This exercise looks for a formation energy of -1.84 eV/atom, within 0.07 eV/atom, among 11 crystals of space group Pm. Candidates are run one after the other with PBEsol in Quantum ESPRESSO.

The table below lists the mean nearest-neighbour distance of each candidate from earlier calculations.

| candidate | mean nearest-neighbour distance (Å) |
|---|---|
| Cd2Hg2Te3S | 2.679 |
| GaIn3As3P | 2.515 |
| ZrHfPd2Si4 | 2.499 |
| GaIn2BN4 | 1.806 |
| CoPd2PtSi4 | 2.352 |
| BaPb3S4O12 | 1.745 |
| LaYH2O4 | 1.643 |
| AlIn7Sb7As | 2.735 |
| NbVRu2O8 | 1.916 |
| HfTiMo2Si4 | 2.531 |
| In4PN3 | 2.205 |

Among crystals of space group Pm, a larger mean nearest-neighbour distance has mostly gone with a higher formation energy in earlier results. The search uses this to choose candidates.

1. Starting with Cd2Hg2Te3S, we get -0.25 eV/atom.
2. This is too high, so the next candidate has a smaller mean nearest-neighbour distance: NbVRu2O8, with 1.916 Å. It gives -1.86 eV/atom.

With this result the target of -1.84 eV/atom is met, and the search among the crystals is complete.